Among 14 crystals that contain sodium, the question is which has a shear modulus of 39 GPa, within 1 GPa. To answer it, candidates are calculated in turn with PET-OMat-S in UPET. Values of the volume per atom for all candidates, known from earlier calculations, are given here.

| candidate | structure | volume per atom (Å³) |
|---|---|---|
| NaYCo4O8 | F-43m | 10.7 |
| Na4Cr4As3P | Pmm2 | 19.4 |
| NaAgCl2 | R-3m | 22.6 |
| NaCrMoS4 | P2/m | 20.3 |
| Na6BiP | P-3m1 | 27.9 |
| Ba2NaLiBi2 | P-62m | 36.3 |
| NaBiSe2 | Imma | 27.0 |
| Na6BiP | P-6m2 | 27.8 |
| NaTaH3O | P-1 | 11.7 |
| RbNaNbSe2 | P3m1 | 28.6 |
| NaSc3HgSb3As | R3m | 32.1 |
| Na2CoRuO4 | C2/m | 11.1 |
| Na2Cu2WO6 | C2/m | 12.9 |
| Na2HfWO6 | C2 | 14.2 |

For crystals that contain sodium, previous results suggest a simple guide: where the volume per atom is larger, the shear modulus is mostly lower. The candidates are picked with this in mind.

The first calculation, for RbNaNbSe2, gives a shear modulus of 8 GPa. Because this is too low, we try Na2CoRuO4, which has a smaller volume per atom (11.1 Å³), and obtain 42 GPa. The last two points, on a straight line, reach the target at a volume per atom near 12.6 Å³. The nearest candidate still untried is Na2Cu2WO6 (12.9 Å³), which gives 39 GPa. This is close enough to 39 GPa, so this crystal is the answer to the search.